Which crystal, of 8 crystals of four elements, reaches a band gap of 1.767 eV, within 0.070 eV? Candidates are calculated singly with PBEsol in VASP 6.6.1. For every candidate the mean atomic mass is known in advance:

```
candidate,structure,mean atomic mass (u)
Cd5HgSe2S4,P3m1,87.4
Li2Sb2Se3S,P1,65.8
Sc2Al2In3N7,R3m,41.9
Mg2ZrGeO6,Pmm2,30.8
GaNi3Ag3Bi,Pmm2,97.3
Be7HgTe2Se6,Amm2,62.0
AlAgPtRu,P-43m,107.8
Fe4CoNi2Pd,Amm2,63.3
```

The choice is guided by earlier results for crystals of four elements: where the mean atomic mass is higher, the band gap is mostly smaller.

For GaNi3Ag3Bi, the first candidate, the band gap comes out as 0.000 eV.

Since the value is too low, Be7HgTe2Se6 is tried next for its lower mean atomic mass of 62.0 u. It gives 1.783 eV.

A match. Search finished after two runs.